The task is to determine the share of Te replaced by Se that brings the static permittivity of AlAgSiTe4 (I-4) to 12.56 within 0.10. All runs use PBEsol in the unnamed code. Only the settings 0, 25, 50, 75 and 100 % can be run.

A first calculation at 50 % returns 11.16. This is below the target. One run does not show which direction to go, so a second run is made at 25 %. It gives 11.99. The last two runs, joined by a straight line, give an estimate of about 8 %. The next run is at 0 %, the nearest setting available, and gives 12.61. This satisfies the tolerance, so no further runs are needed. Total: three runs.